My target is a mean nearest-neighbour distance of 2.0786 Å for BaTiO3 (P4mm), with a tolerance of 0.0004 Å. I vary the biaxial strain in the (110) plane and calculate each setting with LDA in ABINIT. I can only run calculations at the following settings: -0.8, 0, +0.8 and +1.6 %.

At -0.8 % I get 2.0840 Å.

Since the first value, taken at one end of the available settings, was too high, the remaining candidates all lie on a single side. Next comes +0.8 %, and it gives 2.0785 Å.

This result lies within the tolerance, and I ended the search at this point.

From interpolation between the runs, I put the exact point for 2.0786 Å at about +0.771 %.